The aim is to identify, among 15 crystals that contain germanium, a crystal with a band gap within 0.2 eV of 3.7 eV. The band gap is obtained with HSE06@PBE in GPAW 26.7.0 for a single candidate at a time. Before these calculations, the structures were relaxed with a different method, PBEsol. The mean atomic mass is already known for each candidate and is listed below:

```
candidate,structure,mean atomic mass (u)
Cs2Ge2Br3Cl3,P-4m2,75.7
Ba2GeSnF12,C2/m,43.4
Ge3CO8,C2,29.8
Si3GePb2C6,P31m,53.6
Si2GeSn3N8,Imm2,42.6
HfGe3O8,P2/m,43.7
ZrSi2GeSn2N8,Pm,40.7
GeSnO4,P-4m2,42.6
MgZn3Ge4O12,C2,35.1
Si7Ge4Sn,Cm,50.5
Ge3Sn3Te3SeS2,Cm,91.7
HfGeO4,P-6m2,52.5
ZrSi2GeO8,I-4,29.0
Ge2SeSO6,Pm,35.2
Si2GeSnO8,Imm2,31.3
```

The selection is guided by a trend found earlier for crystals that contain germanium: those with a higher mean atomic mass tend to have a smaller band gap.

The first calculation concerns Si3GePb2C6, and the result is 2.1 eV. Since the value is too low, ZrSi2GeSn2N8 is calculated next, its mean atomic mass (40.7 u) being lower. The result is 2.6 eV. As the result falls short of the target, the next candidate should have a lower mean atomic mass. Ge3CO8, with 29.8 u, gives 5.4 eV. A straight line through the last two results places the target at a mean atomic mass of about 36.4 u. Of the remaining candidates, Ge2SeSO6 comes nearest (35.2 u), and it gives 3.8 eV. Its value lies within the tolerance, and this crystal is accordingly the one that was sought. The search required four runs.